For ZrTiSi2 (Pmn2_1), the pressure is varied until the lattice parameter a equals 3.7116 Å within 0.0030 Å. Each run is a PET-OMat-S calculation in UPET. The accessible settings are limited to 0, 2.5, 5 and 7.5 GPa.

The search starts at 0 GPa, which gives 3.7304 Å.

Value so far: too high. Known behaviour: pressure usually shortens the lattice parameters. Next setting: 5 GPa, result 3.6917 Å.

The last two runs, joined by a straight line, give an estimate of about 2.4 GPa. The next run is at 2.5 GPa, the nearest setting available, and gives 3.7103 Å.

The result meets the target of 3.7116 Å within tolerance. The search ends after three runs.